# Maximum zone-centre phonon frequency without LO shift of SnO2 (rutile) as a function of strain along [110] under uniaxial stress

The runs below seek the strain along [110] under uniaxial stress at which SnO2 (rutile) has a maximum zone-centre phonon frequency without LO shift of 772 cm⁻¹, within 1 cm⁻¹. All of them were carried out with r2SCAN in the unnamed plane-wave code. Because runs are possible only at -0.8, 0, +0.8 and +1.6 %, any setting outside this list lies beyond what the data set can address.

A first calculation at 0 % returns 764 cm⁻¹. Being too low, this first value calls for a second run to find the direction. At +1.6 % the result is 750 cm⁻¹.

A straight line through the last two runs reaches the target at about -0.91 %. The nearest available setting is -0.8 %, and the run there gives 772 cm⁻¹. As this lies within the tolerance of the target, the search ended at this point.